### Choosing the share of Au replaced by Pd that gives Au (fcc) a target bulk modulus

At which share of Au replaced by Pd does Au (fcc) reach a bulk modulus of 189.2 GPa, within 2.0 GPa? This is answered with r2SCAN+rVV10 calculations in the unnamed code. Only the settings 0, 25, 50, 75 and 100 % are available for calculation.

Run 1 is at 50 % and gives 183.1 GPa. This is below the target. Since one run gives no direction, a second is made at 75 %. The result is 189.0 GPa. This is within the tolerance. The search is complete.